Here the goal is a density of 4.625 g/cm³ for CaZn2P2 (P-3m1), within 0.040 g/cm³, and the setting to vary is pressure. All runs use PBEsol in GPAW. Settings other than 0, 5, 10 and 20 GPa could not be run, so only those values are covered.

At 0 GPa, the first calculation comes out at 4.172 g/cm³.

The value so far is too low. Since pressure raises the density, the next setting to try is 10 GPa, which gave 4.641 g/cm³.

That matches 4.625 g/cm³ within tolerance, so the search is done.

Exactly 4.625 g/cm³ would fall at about 9.66 GPa, interpolated between the runs.